Calculations with SCAN in GPAW 26.7.0 are carried out on 9 crystals that contain arsenic, one at a time, to find one with a minimum direct gap of 0.453 eV, within 0.050 eV. Prior to these calculations, all structures were relaxed with PBE.

Each candidate is listed below together with its mean atomic mass, which is already known.

\begin{tabular}{lr}
\hline
candidate & mean atomic mass (u) \\
\hline
BaCd2As2 (P-3m1) & 102.4 \\
Al2GaAs2P (Imm2) & 50.8 \\
Ga4AsP3 (Cm) & 55.8 \\
AlAs (zinc blende) & 51.0 \\
GaAlAs2 (R3m) & 61.6 \\
Al3GaAs3P (Cm) & 50.8 \\
Ga8As7P (Cm) & 69.6 \\
Ga3AlAs4 (Cm) & 67.0 \\
Al2GaSb2As (Pm) & 73.7 \\
\hline
\end{tabular}

The selection of candidates is guided by earlier results for crystals that contain arsenic, in which a higher mean atomic mass mostly goes with a smaller minimum direct gap.

AlAs is taken as the first candidate. The calculated minimum direct gap is 2.271 eV. This is too high, so a crystal with a higher mean atomic mass is chosen next: BaCd2As2, with a mean atomic mass of 102.4 u. It gives 0.460 eV. With this result the search is complete after two runs. The crystal matches 0.453 eV within the tolerance.